Electron affinity of films that contain tin: search for a target value

Which of 9 films that contain tin has an electron affinity of 2.869 eV, within 0.050 eV? The electron affinity is calculated with PBE in VASP, one candidate at a time. Structures used here come from an earlier relaxation with LDA. Earlier calculations give the band gap for every candidate, as listed below.

\begin{tabular}{lrrr}
\hline
candidate & crystal structure & film & band gap (eV) \\
\hline
MgSnSeS(11-20) & R3m & 3.9 Å & 2.31 \\
MgSnN2(11-20) & R3m & 10.1 Å & 0.21 \\
SnSiO4(010) & Cmmm & 15.9 Å & 1.72 \\
Si2Ge3Sn(11-20) & P3m1 & 8.0 Å, H-capped & 1.16 \\
Sn2AsI(11-20) & R-3m & 4.2 Å & 0.76 \\
SiGe2Sn(11-20) & P3m1 & 8.2 Å, H-capped & 1.28 \\
MgSnTeS(11-20) & R3m & 18.3 Å & 0.47 \\
Ge2SnTe2Se(11-20) & P3m1 & 6.2 Å & 0.31 \\
SnPb2TeSe2(110) & I4/mmm & 9.2 Å & 0.26 \\
\hline
\end{tabular}

For films that contain tin, earlier results link the band gap to the electron affinity: where the band gap is larger, the electron affinity is mostly smaller. The choice of candidates follows this.

For SiGe2Sn(11-20), the first candidate, the electron affinity comes out as 3.399 eV. The result exceeds the target. SnSiO4(010), whose band gap is larger at 1.72 eV, follows and gives 5.327 eV. With SnSiO4(010), the result moves the wrong way despite the rule of thumb, so the band gap does not explain everything. The search proceeds. With the value too high, the next candidate is MgSnSeS(11-20), with a larger band gap (2.31 eV). It yields 2.860 eV. This is the crystal that was looked for, and the search ends.